## Matching a wanted transverse speed of sound among crystals that contain gallium

Our task is to find, among 13 crystals that contain gallium, a crystal whose transverse speed of sound is 1.769 km/s, within 0.060 km/s. Each candidate is calculated in turn with PBEsol, using GPAW. For each candidate, the table lists the mean nearest-neighbour distance from earlier calculations.

| candidate | structure | mean nearest-neighbour distance (Å) |
|---|---|---|
| Al2GaAs3 | Cm | 2.461 |
| GaFe3C | Pm-3m | 2.022 |
| LiGa2Ni | Heusler | 2.533 |
| GaBi | wurtzite | 2.735 |
| GaInAg2Te4 | I-4 | 2.686 |
| LiGaSeS | Cm | 2.305 |
| AgGaS2 | I-42d | 2.356 |
| Ga3AlAs4 | P-43m | 2.460 |
| Ga2CdSnAs4 | I-42m | 2.517 |
| GaInSe2 | P4/mmm | 2.809 |
| Ga2Au | antifluorite | 2.645 |
| Al4GaInAs6 | C222 | 2.475 |
| GaAlAs2 | P-4m2 | 2.461 |

Among crystals that contain gallium, a larger mean nearest-neighbour distance has mostly gone together with a lower transverse speed of sound in earlier results, and this guides our choice.

Our first candidate, Ga3AlAs4, has a transverse speed of sound of 2.918 km/s. This is too high, so we turn to a crystal with a larger mean nearest-neighbour distance: GaBi, whose mean nearest-neighbour distance is 2.735 Å. It gives 1.734 km/s. This is the crystal we were looking for, and the search ends here after two runs.